Tuning the electronic permittivity of SiO2 (P4_12_12) through the biaxial strain in the (001) plane

Which biaxial strain in the (001) plane brings the electronic permittivity of SiO2 (P4_12_12) to 2.251, give or take 0.005? The answer comes from PBEsol calculations in VASP 6.6.1. No values are stored for settings other than -1.5, -0.75, 0, +0.75 and +1.5 %.

Starting at -0.75 % gives a value of 2.277. At this point the value is too high. To find out which way to go, a run at +0.75 % is added, and it gives 2.232. The last two runs, joined by a straight line, point to about +0.12 %. The nearest setting available is 0 %, and it gives 2.254. With the target of 2.251 met within the tolerance, the search ends.